# On the dependence of the ionisation energy of SiGe2 (Cmcm) on thickness of a hydrogen-capped film with (001) faces

This section determines the thickness of a hydrogen-capped film with (001) faces at which SiGe2 (Cmcm) attains an ionisation energy of 4.358 eV, within 0.020 eV, using PBE calculations carried out in VASP. Calculations are available at 6.6, 9.9, 13.1 and 16.4 Å and at no other settings.

The first run, at 9.9 Å, gives 4.431 eV.

The value exceeds the target, but one run alone does not reveal which way the setting should change. A second run at 16.4 Å gives 4.294 eV.

Since the results at 9.9 Å and 16.4 Å bracket the target, 13.1 Å, which lies between them, is tried next, giving 4.345 eV.

This lies within the tolerance of the target, and the search ends after three runs.